Which of 12 crystals of space group R3 that contain oxygen has a longitudinal speed of sound of 4.500 km/s, within 0.100 km/s? Candidates are calculated one at a time with MACE-MPA-0 in MACE.

Each candidate is listed with its known mean atomic mass:

| candidate | mean atomic mass (u) |
|---|---|
| Mg2ZrSiO6 | 26.39 |
| ScTiFe2O6 | 30.05 |
| LuGa3O6 | 48.01 |
| NaTa2AgO6 | 58.88 |
| KHgAs3O6 | 50.95 |
| HfAl2SnO6 | 44.72 |
| LuTaPb2O6 | 86.63 |
| LaScAlBiO6 | 51.58 |
| ZnCdSi2O6 | 33.00 |
| Mn2CdSnO6 | 43.70 |
| TiRu2BiO6 | 55.50 |
| NaLiZrMoO6 | 31.31 |

In earlier results on crystals of space group R3 that contain oxygen, mean atomic masses and longitudinal speeds of sound mostly move in opposite directions, a higher mean atomic mass going with a lower longitudinal speed of sound. The search relies on this.

1. The search starts with KHgAs3O6, whose longitudinal speed of sound comes out as 2.582 km/s.
2. The result lies below the target, so the search moves to a lower mean atomic mass. Mg2ZrSiO6, at 26.39 u, gives 7.775 km/s.
3. The linear estimate from the last two results is a mean atomic mass of about 41.88 u. The closest candidate left is Mn2CdSnO6, at 43.70 u, which gives 6.049 km/s.
4. To lower the result, LuGa3O6 is tried, with a higher mean atomic mass of 48.01 u. It gives 6.021 km/s.

The search ended without a match. Based on the results so far and the search rule, the wanted crystal should have a mean atomic mass between 48.01 u and 50.95 u, but no untried candidate falls in that range. The closest result was that of LuGa3O6, at 6.021 km/s.